Finding the biaxial strain in its plane at which CrWO6 (single layer) reaches a target minimum direct gap

At which biaxial strain in its plane does the minimum direct gap of CrWO6 (single layer) come to 1.139 eV, within 0.006 eV? This was determined from PBEsol calculations in GPAW. Structural relaxation had been carried out beforehand with PBE. Only the settings 0, +1, +2 and +3 % are accessible in the present set of runs.

Starting from 0 %, we obtain 1.254 eV. +1 % was tried next, because the first run, made at the end of the range of settings, gave a value that was too high and left candidates on one side only. It gave 1.228 eV. Because the previous step did not go far enough, the next run was at +3 %. It gives 1.138 eV. This lies within the tolerance, and the search for 1.139 eV ended after three runs.